# Screening of crystals that contain magnesium by formation energy

A crystal with a formation energy of −0.609 eV/atom, to within 0.060 eV/atom, is to be found among 10 crystals that contain magnesium. Each candidate is calculated in turn with SevenNet-0 in SevenNet 0.13.0. Listed below, for each candidate, is the volume per atom as obtained in earlier calculations.

```
candidate            volume per atom (Å³)
MgSiN2 (Pna2_1)                     10.85
Mg5ZnO6 (P-3m1)                      9.73
MgSnO3 (I4/mcm)                     12.21
MgZn4O5 (Cm)                        12.39
MgAl2Ga2CdO8 (Imm2)                 10.83
MgCdNF (P3m1)                       15.83
MgMn5Se3S3 (P3m1)                   24.48
MgZn5Cd2Se8 (P3m1)                  25.59
MgSnPbSe3 (P3m1)                    26.28
Ca2MgSO6 (Fm-3m)                    10.42
```

The choice was guided by earlier results for crystals that contain magnesium, in which the formation energy is mostly higher where the volume per atom is larger.

First, Ca2MgSO6 is calculated, giving a formation energy of −2.120 eV/atom.

The last value lies below the target. Moving to a larger volume per atom, MgMn5Se3S3 (24.48 Å³) is calculated, and −0.589 eV/atom is obtained.

The target −0.609 eV/atom is thereby met, so this crystal was taken as the one looked for.